The question is which biaxial strain in the (001) plane gives B2AsN (P-4m2) a maximum zone-centre phonon frequency without LO shift of 832 cm⁻¹, within 1 cm⁻¹. Runs at several settings with rev-vdW-DF2 in CP2K 2026.2 answer it. For reference, the available settings are 0, +0.5, +1 and +1.5 %, and no others.

Starting at 0 %, the calculation gives 836 cm⁻¹. A value above the target at the outermost setting leaves settings on one side only. The next, +0.5 %, yields 832 cm⁻¹. With 832 cm⁻¹ at +0.5 %, the target is met.